The question is this. At which biaxial strain in the (001) plane does the maximum zone-centre phonon frequency without LO shift of PbZrO3 (P4mm) reach 547 cm⁻¹, within 1 cm⁻¹? Calculations with PBEsol in Quantum ESPRESSO will answer it. Only the settings -0.75, 0, +0.75 and +1.5 % can be computed. Values between them are not available.

We begin at 0 %. The result is 551 cm⁻¹. The value is above the target. The direction to move is not yet known, so we try +1.5 %. The result is 543 cm⁻¹. A linear estimate from the last two results points to about +0.75 %. We take the closest setting, +0.75 %, and obtain 547 cm⁻¹. This lies within the tolerance of the target, so the search ends.